Steering the lattice parameter a of Si5Sn3 (Cm) with the share of Sn replaced by Ge

The goal is to find the share of Sn replaced by Ge at which the lattice parameter a of Si5Sn3 (Cm) comes to 4.1715 Å, give or take 0.0100 Å. The tool for this is PBE, run in VASP 6.6.1. Runs were possible at a fixed set of values, namely 0, 33.3, 66.7, 83.3 and 100 %.

A first run at 83.3 % returns 3.9858 Å. Too low, then. One point alone does not reveal the direction, so the next run is at 66.7 %. It returns 4.0214 Å.

The step helped, but it fell short. We go further, to 33.3 %. There the value is 4.1033 Å. A straight line through the last two runs reaches the target at about 5 %. The nearest available setting is 0 %, which gives 4.1776 Å. This result is close enough to the target of 4.1715 Å. The search is over after four runs.